**Crystals of space group C2/m screened for volume per atom**

We look for a volume per atom of 21.36 Å³, within 0.50 Å³, among 9 crystals of space group C2/m. Each candidate gets its own revPBE+D3(BJ) calculation in CP2K 2026.2. The table lists the mean atomic mass of each candidate, which is already known:

| candidate | mean atomic mass (u) |
|---|---|
| MgSiO3 | 20.08 |
| Mg3CdF8 | 28.11 |
| As2Se3 | 77.35 |
| Ca10ZnCdO12 | 32.11 |
| SbSeS | 77.60 |
| InS | 73.44 |
| Sr2CN2Cl2 | 40.88 |
| Zn3CdF8 | 38.38 |
| Li2AlGaO4 | 21.82 |

We rely on a trend seen in crystals of space group C2/m. There, the volume per atom is mostly larger when the mean atomic mass is higher. The trend applies only to crystals of space group C2/m.

1. We start with Zn3CdF8, which gives 13.03 Å³.
2. The value falls short. A higher mean atomic mass should help, so InS (73.44 u) is next. It gives 22.50 Å³.
3. Above target. We move to a lower mean atomic mass and calculate Sr2CN2Cl2, at 40.88 u. This gives 21.40 Å³.

The result matches the target within the tolerance. The search ends with this crystal after three runs.